For CoRuSi4 (R-3m), we look for the pressure that gives a density of 5.548 g/cm³, accepting a deviation of 0.030 g/cm³. The runs are done with VASP at the PBEsol level. The runs can only be carried out at the following settings: 0, 5, 10 and 20 GPa.

Run 1 is made at 5 GPa. Result: 5.679 g/cm³. Known from physics: pressure raises the density. With the current value too high, the search moves to 0 GPa and obtains 5.537 g/cm³.

The target is reached within the tolerance after two runs, and the search is complete. By interpolation between the runs, the setting for exactly 5.548 g/cm³ is about 0.39 GPa.